**Tuning the volume per atom of InAs (zinc blende) by share of As replaced by Sb**

This section locates, by PBEsol calculations in VASP 6.6.1, the share of As replaced by Sb for which the volume per atom of InAs (zinc blende) equals 31.3 Å³ within 0.3 Å³. Calculations are available only at 0, 25, 50, 75 and 100 %.

Starting at 0 %, we obtain 28.3 Å³. Starting from an extreme setting, the first run fell short of the target. With one side of the range excluded, 50 % was chosen next and gave 31.4 Å³. This value falls within the tolerance, and no further runs are needed.